Finding the biaxial strain in the (001) plane that gives TaNb3AsP3 (Cm) a target mean nearest-neighbour distance

This page tracks a search for the biaxial strain in the (001) plane that brings the mean nearest-neighbour distance of TaNb3AsP3 (Cm) to 2.5085 Å within 0.0030 Å, with each run done in UPET at the PET-MAD-S 1.6 level. Because runs can only be done at -4.5, -3, -1.5 and 0 %, the question has to be settled at one of these settings.

Starting from 0 %, the result is 2.5447 Å. Our current value is too high. Physics points the way here: stretching a crystal usually moves its atoms apart. Following that, we moved to −1.5 % and obtained 2.5257 Å. The linear estimate from the last two runs is about −2.9 %. The closest setting we can use is −3 %, which yields 2.5066 Å. This meets the tolerance, and the search is finished.